I look among 10 films with (100) faces that contain palladium for one with a maximum atomic spin moment of 0.79 μB, within 0.05 μB. Each candidate is calculated separately with LDA in SIESTA 5.4.2. The crystal structures come from an earlier relaxation with PBEsol.

From earlier calculations I already know the density of states near the Fermi level of every candidate:

```
candidate,crystal structure,film,DOS within 0.2 eV of the Fermi level (states/eV per atom)
Ni3Pd(100),Pmmn,6.2 Å,2.0
CoPd(100),Pmmn,7.9 Å,1.1
Co4Pd2Pt(100),–,"10 Å, Pt at the surface",1.1
NiPd(100),C2/m,12.8 Å,1.7
Co3Pd(100),Imm2,3.9 Å,1.3
Co4Pd3(100),–,"10 Å, Pd at the surface",1.1
Co4Pd2Ir(100),–,"10 Å, Ir at the surface",1.2
Ni5Pd2(100),C2/m,8.0 Å,1.8
FeCo2Pd2(100),C2/m,10.9 Å,1.1
Co4NiPd2(100),–,"10 Å, Ni at the surface",1.2
```

In earlier results for films with (100) faces that contain palladium, the density of states near the Fermi level and the maximum atomic spin moment mostly move in opposite directions: a higher density of states near the Fermi level usually means a smaller maximum atomic spin moment. I let this guide the search. I start with Co4Pd2Pt(100). The calculation gives 1.86 μB. Too high. The next candidate should have a higher density of states near the Fermi level, so I pick NiPd(100) (1.7 states/eV per atom), which gives 0.85 μB. I draw a straight line through the last two points and read off a density of states near the Fermi level of about 1.7 states/eV per atom. Among those left, Ni5Pd2(100) (1.8 states/eV per atom) is nearest, and I get 0.82 μB. It matches the target of 0.79 μB within the tolerance, so this is the crystal I was looking for.